**Search for the biaxial strain in the (0001) plane at which AlWN2 (P3m1) reaches a set volume per atom**

Aim: the biaxial strain in the (0001) plane that brings the volume per atom of AlWN2 (P3m1) to 11.4 Å³, within 0.1 Å³. Method: PBEsol in GPAW. I can run the calculations only at the following settings: -1.2, 0, +1.2 and +2.4 %.

At 0 %, the first calculation yields 11.1 Å³. So far the value is too low. It is known that stretching a crystal usually gives it more volume. I therefore choose +1.2 % as the next setting and obtain 11.2 Å³. The value moved toward the target without reaching it, so I continue to +2.4 %. It gives 11.4 Å³. This is within the tolerance, so I stop here.

The following table records each of the runs above, in the order in which they were made.

| strain (%) | volume per atom (Å³) |
|---|---|
| 0 | 11.1 |
| 1.2 | 11.2 |
| 2.4 | 11.4 |